We are looking for a crystal among 13 crystals of space group I4/mmm that contain nitrogen with a mean nearest-neighbour distance of 2.175 Å, give or take 0.009 Å. Each candidate is calculated in turn with PET-MAD-S 1.6 in UPET 0.3.1. Here are the candidates with their known mean atomic mass:

| candidate | mean atomic mass (u) |
|---|---|
| TiNb4N5 | 49 |
| TiNb2CN2 | 46 |
| ZrHf2CN2 | 81 |
| Ti2NbCN2 | 38 |
| Ta2Nb3CN4 | 71 |
| KLi2BN2 | 15 |
| YSc2N3 | 37 |
| Nb4CN2 | 59 |
| Ti2MoCN2 | 39 |
| Sc2InN3 | 41 |
| TiV2N3 | 32 |
| Hf5C2N3 | 96 |
| HfNb2CN2 | 67 |

For crystals of space group I4/mmm that contain nitrogen, earlier results suggest that the mean atomic mass and the mean nearest-neighbour distance tend to rise together: a higher mean atomic mass mostly means a larger mean nearest-neighbour distance. That guides which candidate to try.

Our first calculation is for TiV2N3. The result is 2.031 Å. That is too low. The next candidate, Nb4CN2, has a higher mean atomic mass (59 u) and gives 2.166 Å. The result falls inside the tolerance, so this crystal is the one we were after.